Search for the biaxial strain in the (0001) plane that gives MgZnO2 (R3m) the wanted mean nearest-neighbour distance

At which biaxial strain in the (0001) plane does the mean nearest-neighbour distance of MgZnO2 (R3m) reach 1.9733 Å, within 0.0008 Å? This was determined with PBEsol calculations in Quantum ESPRESSO 7.5. Only the settings -0.75, 0, +0.75 and +1.5 % were accessible in the calculations.

At 0 %, the initial value is 1.9677 Å. The value obtained so far is too low. Since stretching a crystal usually moves its atoms apart, the next run uses +0.75 %, which gives 1.9731 Å. The result meets the target of 1.9733 Å within the tolerance, which ends the search.